# Screening crystals that contain oxygen by volume per atom

To find a crystal with a volume per atom of 14.2 Å³ (within 0.2 Å³) among 10 crystals that contain oxygen, I ran PBE+U calculations in VASP 6.6.1, one candidate after another. The mean atomic mass of every candidate is already known and is listed below.

| candidate | structure | mean atomic mass (u) |
|---|---|---|
| Li2MnFeO4 | C2/c | 23.58 |
| MnCu6O4 | P4_2/nmc | 45.47 |
| Ni2Cu2O3 | Fddd | 41.78 |
| FeB4O7 | Cmcm | 17.59 |
| CaCo3Ir4O12 | Im-3 | 58.89 |
| CrGaPb2O5 | Ima2 | 68.46 |
| NaMnGe2O6 | C2/c | 31.92 |
| Cr4PbO8 | R-3m | 41.78 |
| YV3HgO8 | Cmc2_1 | 43.87 |
| V2CdO5 | Pmmn | 36.79 |

Past results for crystals that contain oxygen show the mean atomic mass and volume per atom rising together for the most part, with a higher mean atomic mass generally meaning a larger volume per atom. That shaped the order of the search. MnCu6O4 was calculated first and gave a volume per atom of 12.6 Å³. That is too low, so the next candidate had a higher mean atomic mass: CaCo3Ir4O12, at 58.89 u. It gave 10.9 Å³. With CaCo3Ir4O12 the search went backwards, despite the rule of thumb, so the mean atomic mass evidently isn't everything. Being below the target, this pointed towards a higher mean atomic mass, so I took CrGaPb2O5 next, with a mean atomic mass of 68.46 u, and got 14.2 Å³. This crystal fits the target, so no further candidates needed checking.